Among 13 sheets that contain magnesium, the one with an electron affinity of 4.0 eV, within 0.1 eV, is sought. Candidates are calculated one after another with PBE+D3(BJ), using GPAW 26.7.0.

Values of band gap from earlier calculations are available for all candidates and are given below.

| candidate | form | band gap (eV) |
|---|---|---|
| MgGeBr6 | 2 layers | 1.5 |
| CaMgCl4 | 2 layers | 5.3 |
| MgZnCl4 | 3 layers | 4.5 |
| Mg2H2O3 | 3 layers | 2.8 |
| MgCl2 | 4 layers | 5.7 |
| CaMg2I6 | 2 layers | 3.6 |
| MgI2 | parallel, I over a deeper I | 3.8 |
| MgZnI4 | 2 layers | 2.0 |
| MgZnBr4 | 3 layers | 3.4 |
| MgCdI4 | 4 layers | 2.3 |
| MgHgI4 | 2 layers | 1.8 |
| MgPb3I8 | 2 layers | 2.5 |
| MgZnH4O4 | single layer | 2.5 |

In selecting candidates, use was made of the observation that sheets that contain magnesium with a larger band gap mostly have a smaller electron affinity, according to earlier results.

The search begins with MgZnI4, which gives 4.2 eV.

The value exceeds the target. The next candidate therefore has a larger band gap: MgCdI4, at 2.3 eV, which gives 4.0 eV.

This crystal is therefore the one sought.